Which of these 8 films that contain niobium has an ionisation energy of 8.071 eV, within 0.030 eV? To answer that, the candidates were calculated one at a time with PBE0@PBE in GPAW 26.7.0. The crystal structures themselves had been relaxed beforehand with a different method, PBEsol. Earlier calculations give the band gap for every candidate, listed here:

| candidate | crystal structure | film | band gap (eV) |
|---|---|---|---|
| LiNbO3(001) | C2/c | 19.6 Å | 5.186 |
| YNbO4(010) | P2/c | 10.8 Å | 5.929 |
| Li2TaNbO6(11-20) | R-3 | 5.2 Å | 6.056 |
| LaNbO4(001) | I4_1/a | 5.7 Å | 6.977 |
| NbPO5(100) | P4/nmm | 16.1 Å | 5.201 |
| NaNbO3(11-20) | R3c | 11.0 Å | 5.109 |
| Nb2O5(010) | Pmmn | 12.9 Å | 3.814 |
| NbNO(001) | P2_1/c | 5.1 Å | 3.761 |

Earlier results for films that contain niobium show that those with a larger band gap mostly have a higher ionisation energy. That gives a sensible way to choose which candidate to try. For the first run I took NbNO(001), and the result is 7.907 eV. This is less than the target, which points toward a larger band gap. Nb2O5(010), with 3.814 eV, gives 7.364 eV. The result for Nb2O5(010) moved away from the target, against the rule of thumb, so the band gap is not all that counts. The search goes on. Since the value falls short, the next candidate is NaNbO3(11-20), whose band gap of 5.109 eV is larger. The result is 8.051 eV. This crystal is the answer, since its result is within the tolerance of the target.